The target is a Debye temperature of 261.54 K, within 8.00 K, among 9 crystals that contain gallium. Each candidate is calculated separately with PBEsol in the unnamed code. The volume per atom of the candidates, taken from earlier calculations, is listed below.

| candidate | structure | volume per atom (Å³) |
|---|---|---|
| AlGa3InBP6 | P1 | 19.20 |
| Ga5AsP4 | Cm | 20.59 |
| AlGaCu2SeS3 | P1 | 18.91 |
| AlGaIn4As6 | P3m1 | 26.34 |
| Sc7Ga5Ge6O30 | P1 | 11.98 |
| Sr3TaGa3Si2O14 | P321 | 13.09 |
| AlGa3Sb4 | P-4m2 | 28.68 |
| Ga2AsP | Pmn2_1 | 21.31 |
| GaSb3P4 | Cm | 21.29 |

For crystals that contain gallium, earlier results link a larger volume per atom to lower values of Debye temperature in most cases, which guides the choice of candidate. For Sr3TaGa3Si2O14, the first candidate, the Debye temperature is 425.83 K. The value is too high, so Ga2AsP is tried next for its larger volume per atom of 21.31 Å³. It gives 374.65 K. This is more than the target, which points toward a larger volume per atom. AlGa3Sb4, with 28.68 Å³, gives 262.13 K. That meets the target of 261.54 K, and the search stops after three runs.